Selecting from crystals that contain aluminium by band gap

Calculations with vdW-DF-C09 in SIESTA, done for one candidate at a time, are used to find which of 11 crystals that contain aluminium has a band gap of 1.19 eV, within 0.05 eV. Earlier calculations give the following values of mean nearest-neighbour distance for the candidates.

```
candidate     structure  mean nearest-neighbour distance (Å)
Ga3AlAs4          P-43m                                 2.47
AlBSb2              R3m                                 2.41
AlGaIn2O6         P-6m2                                 1.98
BaAl4            I4/mmm                                 2.85
MnAlCo2         Heusler                                 2.44
Al4Cu2AsPSe4       C222                                 2.41
ZrAl             P4/mmm                                 2.98
AlGa3As2P2           Cm                                 2.40
Zn2Al2S5          P-3m1                                 2.43
InAlN2             P3m1                                 1.97
AlGaIn3N5            Cm                                 2.00
```

Since earlier results for crystals that contain aluminium show a smaller band gap mostly where the mean nearest-neighbour distance is larger, the candidates are chosen with this in mind.

1. A first calculation, for Al4Cu2AsPSe4, yields a band gap of 0.89 eV.
2. With the value below the target, AlGa3As2P2 is tried next for its smaller mean nearest-neighbour distance of 2.40 Å. The result is 1.17 eV.

Since the result falls within the tolerance of the target, this crystal is the answer and the search ends.